The aim here is to find the biaxial strain in the (001) plane at which the effective electron mass of ZrHfO4 (Pmmn) reaches 0.860 mₑ, within 0.006 mₑ. The calculations use vdW-DF-cx in SIESTA. The calculations start from structures that had already been relaxed with PBEsol. The settings available for the runs were -2, -1, 0, +1 and +2 %, and no others.

Starting with 0 %, we get 0.910 mₑ. This is too high, but a single point does not show the direction, so we make a second run at -1 %. The result is 0.940 mₑ.

From the last two runs, a linear estimate gives about +1.7 %. We take the nearest available setting, +2 %, and obtain 0.861 mₑ. Since the result now agrees with the target within the tolerance, no further runs are needed.